Among 12 crystals that contain indium, one with a formation energy of -1.2133 eV/atom, within 0.0800 eV/atom, was searched for by calculating candidates one by one with r2SCAN+rVV10 in the unnamed plane-wave code. The table below lists the known mean atomic mass of each candidate.

```
candidate    structure  mean atomic mass (u)
InCuSn2         P4/mmm                 103.9
InPbAsI2         P-6m2                 130.1
In3NiPd           P3m1                 101.9
In3Ni2Au          Cmmm                 109.8
In2CdGeO6        P-6m2                  51.1
AlIn2Fe3Co6       Immm                  64.8
TaInSn2O6       P4/mmm                  62.9
LiInS2           I-42d                  46.5
InCu4Sn2Sb      I4/mmm                  91.0
In6TeSe3S2          Cm                  93.1
In3AsP2             Cc                  80.2
AlInCu2O4        P-3m1                  41.6
```

Guided by earlier results for crystals that contain indium, candidates were chosen on the basis that a higher mean atomic mass mostly goes with a higher formation energy among them. The first candidate, InCuSn2, gives a formation energy of 0.2876 eV/atom. Being too high, the value calls for a lower mean atomic mass. For LiInS2, with 46.5 u, the result is -1.1820 eV/atom. Accordingly, this is the crystal being sought, found after two runs.